### Tuning the in-plane stress of Mo2C (CdI2 type) by biaxial strain in the (10-10) plane

The task is to find the biaxial strain in the (10-10) plane for which the in-plane stress of Mo2C (CdI2 type) equals -9.68 GPa, allowing 0.90 GPa. Runs are done with mBEEF in VASP. Possible settings for the runs: -1.5, -0.75, +0.75 and +1.5 % only.

Run 1, at +1.5 %, gives 8.10 GPa. +0.75 % next, because the value is too high and more stretching needs more tensile stress. Result: 4.16 GPa. From a linear estimate the target lies at about -1.88 %. The run at -1.5 %, as near as is available, gives -9.20 GPa. Inside the tolerance, so search finished. Total: three runs.